Using PBE0@PBE in GPAW, we look for the biaxial strain in its plane that gives ZrHfS4 (single layer) a band gap of 2.47 eV, within 0.04 eV. The crystal structures had been relaxed beforehand with another method, r2SCAN. For this question the available settings are -3, -1.5, 0, +1.5 and +3 %, and the answer must be drawn from among them.

The first run, at +3 %, gives 3.28 eV. A value that is too high at the very edge of the range leaves only one side to search. Of the settings on that side, +1.5 % comes next. It gives 3.11 eV.

Drawing a straight line through the last two results, we expect the target at about -4.1 %. The closest setting we can use is -3 %. It gives 2.46 eV. The target of 2.47 eV is thus met within the tolerance, and the search ends.